## Tuning the minimum direct gap of Al2GaPN2 (P2_1) by strain along [100] under uniaxial stress

The aim is to determine at which strain along [100] under uniaxial stress the minimum direct gap of Al2GaPN2 (P2_1) reaches 2.51 eV, within 0.01 eV. This is addressed with calculations at the PBEsol+D3 level in SIESTA. Prior to these calculations, the structures had been relaxed with PBE. Calculations are available only at 0, +1, +2 and +3 %.

The search begins at +3 %, where the result is 2.47 eV.

A value that is too low at the very edge of the range leaves only one direction open. Accordingly, +2 % is tried next, with a result of 2.51 eV. This is within the tolerance of the target, and the search ends here.